**Search over strain along [1-100] under uniaxial stress for the minimum direct gap of WSe2 (P6_3/mmc)**

This search looks for the strain along [1-100] under uniaxial stress at which the minimum direct gap of WSe2 (P6_3/mmc) comes to 1.46 eV, to within 0.01 eV. PBE+D3(BJ) calculations, run in VASP 6.6.1. Only -1, 0, +1 and +2 % are open for calculation.

Run 1: 0 %, result 1.56 eV. Result too high, direction unknown. At −1 %: 1.61 eV. A straight line through the last two runs reaches the target near +2.0 %. Nearest available setting +2 % gives 1.46 eV. Close enough to the target of 1.46 eV. Search finished.